# Searching crystals of space group P31m for a wanted band gap

Among 12 crystals of space group P31m, the one with a band gap of 2.560 eV is to be found, to within 0.200 eV. The candidates are calculated one at a time in the unnamed code with r2SCAN. For all candidates, the mean atomic mass is known in advance. It is given in the table below.

| candidate | mean atomic mass (u) |
|---|---|
| Al5InSb6 | 81.7 |
| Ga6Sb3As2P | 80.4 |
| Cd3Hg3TeSe2S3 | 110.1 |
| Ga6PN5 | 43.3 |
| In6AsN5 | 69.5 |
| Al6PN5 | 21.9 |
| Al2Ga3InSb6 | 92.4 |
| Al2Ga3InAs6 | 69.0 |
| Si6GeSn5 | 69.6 |
| Rb3As5O9 | 45.6 |
| B6PN5 | 13.8 |
| Al3Ga2InAs6 | 65.4 |

From earlier results it is known that, for crystals of space group P31m, the band gap is mostly smaller when the mean atomic mass is higher. This rule, which is limited to crystals of space group P31m, is followed here.

To begin with, the band gap of Al2Ga3InSb6 is calculated. It is 0.285 eV. A lower mean atomic mass should bring the value up, so Ga6PN5 is chosen, with 43.3 u. Its result is 1.768 eV. If a straight line is drawn through the last two results, the target is expected at a mean atomic mass of about 17.1 u. The closest candidate left is B6PN5 (13.8 u), for which 4.041 eV is obtained. The next candidate is chosen with a straight line through the last two results, which meets the target at a mean atomic mass of about 33.0 u. This is closest to Al6PN5 (21.9 u), which gives 3.856 eV. Here a search is seen to end without a result. The guiding rule and the values obtained so far suggest that the wanted mean atomic mass lies between 21.9 u and 43.3 u. However, no remaining candidate has a mean atomic mass in this window, so no further run is made. The closest value, 1.768 eV, belongs to Ga6PN5.